### Adjusting biaxial strain in the (0001) plane to reach a set density for Sb2TeSe2 (R3m)

At which biaxial strain in the (0001) plane does the density of Sb2TeSe2 (R3m) reach 6.35 g/cm³, within 0.01 g/cm³? This is answered with PBE+D3(BJ) calculations in CP2K. Calculations can be carried out only at the following settings: -2, -1, 0, +1 and +2 %.

Starting at 0 %, the result is 6.23 g/cm³.

It is known that stretching a crystal usually lowers its density. With the current value too low, the search moves to -2 %, and the run returns 6.35 g/cm³. This is within the tolerance of the target, and the search ends.